Using VASP and PBE+D4, the ionisation energy of 8 films with (100) faces is calculated one candidate at a time until a value of 4.6 eV within 0.1 eV is found. All structures had previously been relaxed using PBEsol. For each candidate, the band gap has been obtained in earlier calculations. The values are as follows.

```
candidate	crystal structure	film	band gap (eV)
Al2O3(100)	C2/m	11.5 Å	4.43
CsLaCdN2(100)	Cmc2_1	7.4 Å	0.30
BaHCl(100)	P4/nmm	8.7 Å	3.59
MgZn2Te3(100)	–	11 Å, Te at the surface	2.01
Ga2PN(100)	Pmn2_1	3.5 Å	2.61
BaAl2Te4(100)	I422	12.7 Å	1.82
Mg5Zn10Te9Se6(100)	–	11 Å, Se at the surface	1.61
Ga3Sb2As(100)	I-4m2	8.4 Å	0.45
```

A trend is known from earlier results for films with (100) faces: a larger band gap mostly goes with a higher ionisation energy. It is applied here to guide the choice.

For BaHCl(100), the first candidate, an ionisation energy of 4.8 eV is obtained.

With the result too high, Ga2PN(100) is calculated next, as its band gap of 2.61 eV is smaller. The value obtained is 5.6 eV.

For Ga2PN(100), the result departs from the target, against the expected tendency. This shows that more than the band gap is involved. The search proceeds. A smaller band gap is sought because the last value is too high. The candidate Mg5Zn10Te9Se6(100) (1.61 eV) is taken and gives 5.4 eV.

As the last value lies above the target, Ga3Sb2As(100), with a smaller band gap of 0.45 eV, follows. It yields 4.5 eV.

This is the crystal that was looked for. The search is concluded after four runs.